### Finding a match for a given minimum direct gap in crystals that contain tin

Which of these 14 crystals that contain tin has a minimum direct gap of 1.731 eV, within 0.100 eV? We calculate the minimum direct gap one candidate at a time, using HSE06 in VASP 6.6.1. Before these calculations, the structures were relaxed with r2SCAN.

Candidates and their known mean atomic mass:

\begin{tabular}{lrr}
\hline
candidate & structure & mean atomic mass (u) \\
\hline
BaSr2Sn3O9 & P4/mmm & 54.2 \\
Si2Ge3Sn & Imm2 & 65.5 \\
Sn3Pb5Se8 & P2/m & 126.5 \\
Hf2TiSnO8 & I-42m & 54.3 \\
Tl2SnCl6 & Fm-3m & 82.2 \\
ZrTiSn2O6 & Pmm2 & 47.3 \\
CdSnO3 & Pnma & 55.8 \\
Si2Ge3Sn & Pmn2\_1 & 65.5 \\
Ca6SiSnO2 & P4/mmm & 41.9 \\
GeSn4Te4Se & R3m & 113.7 \\
TiCd2SnO6 & R3 & 48.7 \\
ZnSnS2 & P-4m2 & 62.1 \\
SnC3O8 & C2 & 23.6 \\
Cu4Hg2GeSnSe8 & Amm2 & 92.4 \\
\hline
\end{tabular}

Earlier results on crystals that contain tin are used here. In that group, the minimum direct gap is mostly smaller where the mean atomic mass is higher. The first run is on ZrTiSn2O6. It gives 2.677 eV. Too high. Next is a crystal with a higher mean atomic mass: Si2Ge3Sn (Imm2), at 65.5 u. It gives 1.147 eV. A linear estimate puts the target at about 58.6 u in mean atomic mass. The nearest candidate left is CdSnO3, with 55.8 u. Result: 2.497 eV. A straight line through the last two results puts the target at a mean atomic mass of about 61.3 u. Of those left, ZnSnS2 comes nearest (62.1 u). It gives 1.687 eV. That matches the target of 1.731 eV. This is the crystal sought.